This search asks which biaxial strain in the (001) plane gives HfO2 (rutile) a strain normal to the plane of 1.1 %, within 0.1 %. The calculations are done with PET-MAD-S 1.6+D3(BJ) in UPET. Runs can be done at -2, -1, +1 and +2 %, but not at any setting in between or beyond.

The first run, at +2 %, gives -1.3 %. The value we have is too low, and we know that a crystal that is stretched in a plane usually gets thinner across it. That points us to +1 %. This run gives -0.7 %. A linear estimate from the last two runs points to about -2.0 %. We use -2 %, the nearest setting we can run, and obtain 1.4 %. Since the results at -2 % and +1 % bracket the target, we try -1 %, which lies between them, and get 0.7 %. Between -2 % and -1 %, two neighbouring settings, the result crosses the target of 1.1 %, yet neither result is close enough to count. The best we can offer is -2 %, which gives 1.4 %. Linear interpolation places the target near -1.6 %.

The following table gathers the runs above, listed in the sequence in which they were performed.

| strain (%) | normal strain (%) |
|---|---|
| 2 | -1.3 |
| 1 | -0.7 |
| -2 | 1.4 |
| -1 | 0.7 |